**Selecting from crystals of space group C2/m that contain oxygen by shear modulus**

Which of 13 crystals of space group C2/m that contain oxygen has a shear modulus of 98.9 GPa, within 3.0 GPa? We calculated the shear modulus with MACE-MPA-0 in MACE, one candidate at a time.

The candidates and their volume per atom, taken from earlier calculations, are given below.

| candidate | volume per atom (Å³) |
|---|---|
| Mg5Zn2O7 | 9.78 |
| InAg7O4 | 19.02 |
| Mg2ZnCd3O6 | 11.67 |
| TaNb3O8 | 12.18 |
| TiZn2SnO6 | 12.65 |
| KHf2TiO6 | 15.31 |
| Bi4PClO4 | 20.24 |
| SrRuO3 | 13.24 |
| Sr2ZrSnO6 | 14.04 |
| Sr4CuAgO8 | 14.33 |
| Si3GeO8 | 8.49 |
| Ca2ScRuO6 | 12.33 |
| Y4BiAsO4 | 19.54 |

Among crystals of space group C2/m that contain oxygen, a larger volume per atom mostly goes with a lower shear modulus, according to earlier results. This trend guided the search.

We began with Ca2ScRuO6, which gives 62.7 GPa.

The result falls short of the target. Mg5Zn2O7, with its smaller volume per atom of 9.78 Å³, gives 97.2 GPa.

This crystal meets the target of 98.9 GPa, and the search ends.